### Screening crystals of space group R3m for a target density

This search goes through 12 crystals of space group R3m to find one with a density of 3.84 g/cm³ within 0.10 g/cm³. The calculations use PET-OMAD-S+D3(BJ) in UPET, one crystal at a time.

Each candidate's mean atomic mass, which is known beforehand, is given below.

```
candidate   mean atomic mass (u)
InSb3S6                     67.2
AlGaIn2P4                   56.3
Al2In3As5                   77.3
Zn2NCl                      45.1
BiSb3S6                     76.7
Mg5SeS4                     32.9
ScAsTe2Se                   90.8
MgZnSeS                     50.2
Al2SeS                      41.2
AlGaIn2As4                  78.3
AlGaIn2N4                   47.8
BiSbTe3                    142.7
```

Earlier results for crystals of space group R3m show that those with a higher mean atomic mass mostly have a higher density. This guides the choice of the next candidate.

1. We start with Al2In3As5, which gives 5.08 g/cm³.
2. The result lies above the target. We therefore move to a lower mean atomic mass and calculate MgZnSeS (50.2 u), which yields 3.84 g/cm³.

Since this is within the tolerance of the target, no further crystals need to be examined.